Matching a required effective hole mass within crystals of two elements

Among 10 crystals of two elements, which one has an effective hole mass of 1.517 mₑ to within 0.080 mₑ? I find out by calculating candidates one by one with r2SCAN, in GPAW 26.7.0.

I list the band gap of each candidate as found in earlier calculations.

```
candidate             band gap (eV)
Si3Ge11 (Cm)                    0.7
Na2Te (antifluorite)            2.7
ZnSe (wurtzite)                 2.0
Y2Se3 (R-3c)                    2.4
GeC5 (P3m1)                     1.2
GeO2 (Pccn)                     4.0
BAs (wurtzite)                  1.3
SiC (zinc blende)               1.7
Au2O3 (Fdd2)                    1.3
BSb (zinc blende)               0.9
```

Earlier results for crystals of two elements show that those with a larger band gap mostly have a larger effective hole mass, and I use this to guide the choice.

1. Beginning with Si3Ge11, I get 0.106 mₑ.
2. Too low. I therefore pick Y2Se3, whose band gap is larger at 2.4 eV, and obtain 0.506 mₑ.
3. That is too low, so I turn to a crystal with a larger band gap: GeO2, whose band gap is 4.0 eV. It gives 2.734 mₑ.
4. Too high. I therefore pick Na2Te, whose band gap is smaller at 2.7 eV, and obtain 0.730 mₑ.

The search ends without a match. From the results so far and the rule that guided the search, the wanted crystal should have a band gap between 2.7 eV and 4.0 eV, but none of the untried candidates falls in that range. The closest result was that of Na2Te, at 0.730 mₑ.